**Searching crystals that contain aluminium for a wanted formation energy**

Our candidates are 11 crystals that contain aluminium. The goal is a formation energy of -0.603 eV/atom, within 0.080 eV/atom. Each calculation uses r2SCAN in GPAW and covers one crystal. From earlier calculations, each candidate has a known mean nearest-neighbour distance. The table collects them.

\begin{tabular}{lrr}
\hline
candidate & structure & mean nearest-neighbour distance (Å) \\
\hline
Al5InAs3P3 & Cm & 2.41 \\
Al3GaSbAs3 & Pm & 2.49 \\
AlAgO2 & Pna2\_1 & 1.91 \\
Al2AgAuO4 & P-6m2 & 1.97 \\
Al3Co & P-3m1 & 2.53 \\
ScAl2InN4 & I-4m2 & 2.03 \\
AlAg & R-3m & 2.79 \\
AlIn5As4P2 & Pmm2 & 2.53 \\
AlSb2As2N & I-4m2 & 2.37 \\
NaMg2AlSe4 & I-42m & 2.49 \\
Al3AsP2 & Imm2 & 2.39 \\
\hline
\end{tabular}

To choose, we use what earlier results show for crystals that contain aluminium. Those with a larger mean nearest-neighbour distance mostly have a higher formation energy as well.

First candidate: Al3GaSbAs3. Its formation energy is -0.485 eV/atom. Too high. The next candidate should have a smaller mean nearest-neighbour distance. We choose Al5InAs3P3, whose mean nearest-neighbour distance is 2.41 Å, and get -0.630 eV/atom. The search is over after two runs: this crystal is the one we were looking for.